# A target formation energy among crystals of space group Cm

Goal: a formation energy of -1.232 eV/atom (tolerance 0.040 eV/atom) among 10 crystals of space group Cm. Method: PBEsol in Quantum ESPRESSO, one candidate per run. For each candidate, the volume per atom from earlier calculations is as follows.

```
candidate	volume per atom (Å³)
In6AsP5	25.78
WMoSbP3	16.04
NiPtRu2	13.10
ScAl2GaN4	11.59
Ga2AsP	21.35
La2Al6AuPt	20.21
Ga6SbAs3P2	22.64
Ti2Ta2CN3	11.78
Zr3HfTiN5	11.26
Al6SbAs3P2	22.94
```

I guide the choice by a trend seen in earlier results for crystals of space group Cm: those with a larger volume per atom mostly have a higher formation energy.

My first calculation was for NiPtRu2. It gave 0.057 eV/atom.

The result is above the target. Next came Zr3HfTiN5, with a smaller volume per atom of 11.26 Å³, which gave -1.939 eV/atom.

Linear estimate: volume per atom of about 11.91 Å³. Nearest remaining candidate: Ti2Ta2CN3, 11.78 Å³. Result: -1.241 eV/atom.

That matches the target of -1.232 eV/atom within the tolerance, so this is the crystal I was after.